### Biaxial strain in the (10-10) plane needed for a chosen maximum zone-centre phonon frequency without LO shift in SiO2 (P6_222)

Which biaxial strain in the (10-10) plane brings the maximum zone-centre phonon frequency without LO shift of SiO2 (P6_222) to 1170.75 cm⁻¹ within 3.00 cm⁻¹? Runs with PBEsol in VASP 6.6.1 answer this. We can only run the calculations at -3, -1.5, 0, +1.5 and +3 %.

The first run, at 0 %, gives 1179.22 cm⁻¹. The value is too high, but the direction is not yet known. A second run at -3 % gives 1221.57 cm⁻¹. That moved away from the target. The next run is on the other side, at +1.5 %. It gives 1169.89 cm⁻¹. This is within the tolerance, so the search ends.

The runs appear below in the order in which they were done.

```
strain (%)  max. phonon at Γ, no LO shift (cm⁻¹)
0                                        1179.22
-3                                       1221.57
1.5                                      1169.89
```